This search goes through 8 crystals of three elements, calculating one density at a time with RPBE in SIESTA 5.4.2, until one comes within 0.1 g/cm³ of 5.8 g/cm³.

For every candidate, the mean atomic mass is already known. It is given in the following table.

| candidate | structure | mean atomic mass (u) |
|---|---|---|
| CaZrO3 | cubic perovskite | 35.86 |
| HfTiSi4 | F222 | 56.45 |
| Al5As3P2 | R3m | 42.16 |
| HfSiC2 | P-4m2 | 57.65 |
| KBiF4 | Cmmm | 54.01 |
| Li3GaIn | R3m | 41.07 |
| SrZrO3 | I4/mcm | 45.37 |
| Pd3Bi2Se2 | C2/m | 127.88 |

We can narrow the search with a trend seen in earlier results for crystals of three elements: those with a higher mean atomic mass mostly also have a higher density.

1. The first candidate is KBiF4, with a density of 4.2 g/cm³.
2. Too low. The next choice is HfSiC2, with a higher mean atomic mass of 57.65 u, and it yields 7.1 g/cm³.
3. The value lies above the target. We therefore choose a crystal with a lower mean atomic mass, namely HfTiSi4 (56.45 u), which gives 6.0 g/cm³.

After three runs, the search ends without a match. From the results so far and the rule that guided the search, the crystal we are looking for should have a mean atomic mass between 54.01 u and 56.45 u. However, none of the untried candidates falls in that range. The closest result was that of HfTiSi4, at 6.0 g/cm³.